The share of Se replaced by Te required for a given mean nearest-neighbour distance of SnSeS (single layer)

This entry determines the share of Se replaced by Te at which SnSeS (single layer) attains a mean nearest-neighbour distance of 2.711 Å, within a tolerance of 0.004 Å. The calculations use PBEsol and were run in GPAW 26.7.0. The available settings are restricted to 0, 25, 50, 75 and 100 %, and no intermediate values can be computed.

At 50 %, the starting point, the result is 2.654 Å. This is too low. Since a single run does not show in which direction to proceed, a second run is made at 75 %. It gives 2.688 Å.

A straight line through the last two runs reaches the target at about 92 %. The nearest available setting is 100 %, which gives 2.713 Å. The deviation from the target is within the tolerance, and the search ends here.